Dependence of the lattice parameter b of NiPtSiGe (Pm) on pressure

Question: at which pressure does the lattice parameter b of NiPtSiGe (Pm) reach 3.53 Å, within 0.01 Å? The answer is obtained from PBE calculations in Quantum ESPRESSO. Calculations are available only at 0, 5, 10 and 15 GPa.

Starting at 0 GPa, the value obtained is 3.55 Å. The result is too high. The next setting, 5 GPa, was taken on the side indicated by the fact that pressure usually shortens the lattice parameters. It gave 3.52 Å. This meets the target within the tolerance. No further runs were made. The setting for exactly 3.53 Å, interpolated from the runs, is about 3.33 GPa.